Target in-plane stress for PaIr3 (Cu3Au type): search over biaxial strain in the (001) plane

The aim is to find the biaxial strain in the (001) plane at which PaIr3 (Cu3Au type) has an in-plane stress of −5.47 GPa, to within 1.00 GPa. Calculations use r2SCAN+SOC in the unnamed code. Only the settings -2.4, -1.2, +1.2 and +2.4 % can be computed, and the search is restricted to them.

The first run, at +1.2 %, gives 5.25 GPa.

The current result is too high, and more stretching needs more tensile stress. The search accordingly continues with −1.2 % and obtains −5.93 GPa.

That meets the target of −5.47 GPa within the tolerance. The search ends after two runs.

Exactly −5.47 GPa would occur at about −1.10 %, interpolated between the runs.